The electronic permittivity across crystals that contain germanium and how to locate a target value

Using the unnamed code with r2SCAN, we calculate the electronic permittivity of one candidate at a time until one of the 8 crystals that contain germanium comes within 0.070 of 4.317.

From earlier calculations we already know the band gap of every candidate. These values are collected in the following table.

| candidate | structure | band gap (eV) |
|---|---|---|
| SiGe3N4O2 | P1 | 3.91 |
| Ge3SnO8 | Immm | 2.10 |
| Mg2SiGeO6 | R3 | 5.64 |
| MgCdGe2P4 | I-4 | 1.76 |
| Si3Ge2SnN8 | Pm | 3.03 |
| CaGeO3 | R-3 | 4.71 |
| SiGeSnN4 | Pm | 2.22 |
| Zr2Si3GeO12 | P2 | 5.00 |

Earlier results for crystals that contain germanium suggest a trend: a larger band gap usually comes with a lower electronic permittivity. The choice of candidates follows this trend.

For CaGeO3, our first candidate, the calculation gives 3.545.

To bring the result up, we pick a crystal with a smaller band gap, namely SiGe3N4O2 at 3.91 eV. The calculation gives 3.655.

We fell short, so next comes SiGeSnN4, whose band gap of 2.22 eV is smaller. Its result is 4.915.

A linear estimate from the last two results points to a band gap near 3.02 eV. The closest remaining candidate is Si3Ge2SnN8 (3.03 eV), which gives 4.596.

After four runs, the search ends without a match. The results so far, together with the rule that guided the search, place the wanted crystal at a band gap between 3.03 eV and 3.91 eV, but none of the untried candidates falls in that range. The closest result was that of Si3Ge2SnN8, at 4.596.